The aim here is to find the thickness of a film with (001) faces at which PdF2 (rutile) attains a mean nearest-neighbour distance of 2.0279 Å, to within 0.0020 Å. The answer comes from calculations with PBEsol, run in GPAW. Calculations are available only at the following settings: 3.5, 5.2, 6.9 and 8.7 Å.

Starting at 5.2 Å gives a value of 1.9798 Å.

Too low, then, though one run cannot tell which way to adjust. A second run at 6.9 Å produces 2.0228 Å.

The step helped but fell short, so the setting is pushed on to 8.7 Å, giving 2.0276 Å.

With this result inside the tolerance, the search is complete after three runs.